### A search among crystals of space group R3m for a specified maximum zone-centre phonon frequency without LO shift

Among 12 crystals of space group R3m, a crystal with a maximum zone-centre phonon frequency without LO shift of 378.2 cm⁻¹, within 20.0 cm⁻¹, is sought. The candidates are calculated individually with PBEsol in the unnamed code.

Previous calculations give the following bulk moduli for the candidates.

| candidate | bulk modulus (GPa) |
|---|---|
| ScAlSb2O6 | 98.80 |
| Al3B2AsP4 | 97.69 |
| Si3GeSnC3 | 139.35 |
| Ga5SbAsP3 | 71.18 |
| MoGeC2 | 198.20 |
| NbVCS | 204.72 |
| HfVWC2 | 253.54 |
| Zn2CdHgSe4 | 56.50 |
| Al4GaAs5 | 71.65 |
| MoSiC2 | 223.66 |
| AlGa4Sb5 | 52.06 |
| InAuTe2 | 48.91 |

Earlier results for crystals of space group R3m show that those with a higher bulk modulus mostly also have a higher maximum zone-centre phonon frequency without LO shift. This relation guides the choice of the next candidate.

1. Si3GeSnC3 is calculated first. Its maximum zone-centre phonon frequency without LO shift is 812.5 cm⁻¹.
2. Being too high, the last result points to a lower bulk modulus. AlGa4Sb5, with 52.06 GPa, is calculated next and gives 320.4 cm⁻¹.
3. A straight line through the last two results puts the target at a bulk modulus of about 62.31 GPa. Of the remaining candidates, Zn2CdHgSe4 comes closest (56.50 GPa), and it gives 222.2 cm⁻¹.
4. The value for Zn2CdHgSe4 runs counter to the rule of thumb, moving away from the target. Bulk modulus is therefore not the sole guide, and further candidates are considered. Since the value falls short of the target, the next candidate has a higher bulk modulus. This is ScAlSb2O6 (98.80 GPa), which yields 744.9 cm⁻¹.
5. On a linear estimate from the last two results, a bulk modulus of roughly 69.12 GPa is required. The nearest remaining candidate is Ga5SbAsP3, at 71.18 GPa, which yields 358.8 cm⁻¹.

Since the value is sufficiently close to the target of 378.2 cm⁻¹, this is the crystal that was being looked for. The search required five runs.